# Strain along [001] under uniaxial stress and the maximum zone-centre phonon frequency without LO shift of SiGe3C4 (P-43m)

This search looked for the strain along [001] under uniaxial stress that brought the maximum zone-centre phonon frequency without LO shift of SiGe3C4 (P-43m) to 774.31 cm⁻¹, within 0.70 cm⁻¹, using PBEsol calculations in Quantum ESPRESSO. No runs were possible at settings other than -1, 0, +1 and +2 %.

A first run was made at 0 %, giving 778.61 cm⁻¹. The value was above the target. With only one run the direction was unknown, so a second run followed at +1 %, giving 774.03 cm⁻¹. With 774.03 cm⁻¹ at +1 %, the target was met and the search stopped after two runs.